The aim of this search is to find which of 12 crystals that contain germanium has an effective electron mass of 0.249 mₑ, within 0.030 mₑ. The effective electron mass is calculated for one candidate at a time with PBEsol in VASP. Earlier calculations give the following values of the band gap for the candidates.

| candidate | structure | band gap (eV) |
|---|---|---|
| Mg2SiGeN4 | P2_1 | 3.4 |
| Si2GeC | I-42d | 0.4 |
| Na4SiGeO6 | Cm | 3.3 |
| Hf2GeSnO8 | Cmm2 | 2.5 |
| Zr2SiGeO8 | P3 | 4.7 |
| HfSi3Ge2N8 | Cm | 1.5 |
| ScTaSiGeO8 | I-4m2 | 3.8 |
| Cs5RbAu2Ge8 | Pm | 0.9 |
| NaGaSiGeO6 | C2 | 3.5 |
| GeSnS2 | Cmc2_1 | 0.6 |
| Zr2Hf2SiGe3O16 | P-4m2 | 4.4 |
| SrAlGaGe2O8 | P3 | 3.3 |

Within crystals that contain germanium, earlier results suggest that the effective electron mass is mostly larger where the band gap is larger. The candidates are chosen with this in mind.

The first candidate is ScTaSiGeO8, whose effective electron mass comes out as 1.815 mₑ. The result lies above the target. Accordingly, Si2GeC was selected, whose band gap of 0.4 eV is smaller. Its calculation yielded 0.233 mₑ. The result matches the target of 0.249 mₑ, so this is the crystal that was looked for.